**Finding the share of Ga replaced by In that gives AlGa4As4P (Imm2) a target longitudinal speed of sound**

At which share of Ga replaced by In does the longitudinal speed of sound of AlGa4As4P (Imm2) come to 4.32 km/s, within 0.02 km/s? We answer this with calculations using PET-OMat-S in UPET 0.3.1. The setup permits runs at 25, 50, 75 and 100 %. No intermediate or further settings enter the calculation.

Starting at 75 %, we find 4.45 km/s.

We are above the target and do not yet know the direction, so we probe 25 %. The result is 4.81 km/s.

Drawing a straight line through the last two results, we expect the target at about 93 %. The run at 100 %, the nearest setting, yields 4.32 km/s.

The result meets the target of 4.32 km/s within the tolerance, so the search stops here.